We want to know at what biaxial strain in the (100) plane the mean nearest-neighbour distance of Zr2HfTiS8 (C222) comes to 2.465 Å, give or take 0.001 Å. To find out, we run GFN1-xTB in tblite. The settings we are able to run are -1.5, 0, +1.5 and +3 %, and no others.

The first setting is +3 %, which gives 2.471 Å. We know that stretching a crystal usually moves its atoms apart. With the current value too high, that points towards +1.5 %, and the run there gives 2.465 Å. This is within the tolerance of the target, so the search stops here.